On the pressure required for a given lattice parameter c in KNa2CuO2 (I4mm)

The aim is to find the pressure at which KNa2CuO2 (I4mm) has a lattice parameter c of 8.83 Å, to within 0.06 Å. Calculations were carried out with PBEsol in VASP 6.6.1. Runs can be carried out at 0, 4, 8 and 12 GPa and at no other settings.

At 0 GPa, the initial calculation yields 10.54 Å.

The result up to this point is too high. Given that pressure usually shortens the lattice parameters, the setting 8 GPa is taken next, and it gives 8.72 Å.

The results at 0 GPa and 8 GPa lie on either side of the target. A calculation at the intermediate setting 4 GPa yields 8.86 Å.

The tolerance is satisfied with this run, which concludes the search after three runs.

Between the runs, interpolation gives about 4.86 GPa as the setting for precisely 8.83 Å.